I had 13 point defects in crystals that contain nitrogen and wanted one with a substitution energy of 2.9 eV, give or take 0.2 eV. Using PBEsol in Quantum ESPRESSO 7.5, I calculated the substitution energy for one candidate after another. The table below lists the change in volume per atom for every candidate, taken from earlier calculations.

```
candidate  crystal structure                      defect  change in volume (%)
V3Ga3N8                  P-6   O-doped, cell of 28 atoms                 0.296
BN               zinc blende  As-doped, cell of 54 atoms                 4.354
Zr2Ti2CN3               R-3m   F-doped, cell of 32 atoms                 1.025
Nb2CN                   Amm2   P-doped, cell of 24 atoms                 4.241
Hf2TiN3                 Immm  Cl-doped, cell of 30 atoms                 3.110
Si5GeN8                  I-4   S-doped, cell of 28 atoms                 4.721
ScN                rock salt   C-doped, cell of 32 atoms                 0.730
Hf3NbN4                Pm-3m   O-doped, cell of 32 atoms                 0.035
Si2GeN4                   Pm  Al-doped, cell of 28 atoms                 1.631
ZrHf3C3N                 R3m  Cl-doped, cell of 32 atoms                 2.200
Zr5HfCN5                P3m1   O-doped, cell of 36 atoms                 0.071
Sc3ZrN4                Pm-3m   C-doped, cell of 32 atoms                 0.642
Sc2GaN3                P-3m1  Cd-doped, cell of 24 atoms                 2.921
```

Earlier results for point defects in crystals that contain nitrogen show that those with a larger change in volume per atom mostly have a higher substitution energy, and I used this to guide my choice.

The search opens with Cl-doped ZrHf3C3N, whose substitution energy turns out to be 1.8 eV. The result is below the target, so I picked Cd-doped Sc2GaN3, whose change in volume per atom is larger at 2.921 %. It gives 2.9 eV. With this, the search is over: this crystal is the one I was after.